Using PBE in GPAW, we look for the biaxial strain in the (110) plane at which SrVO3 (cubic perovskite) reaches a volume per atom of 11.53 Å³, allowing a deviation of 0.01 Å³. The calculations can only be run at the following settings: -1.5, -1, -0.5 and 0 %.

The first run, at 0 %, gives 11.61 Å³.

Our current result is too high. We know from physics that stretching a crystal usually gives it more volume. This points to -0.5 % as the next setting, and the calculation gives 11.53 Å³. This is within the tolerance of the target, so the search ends here.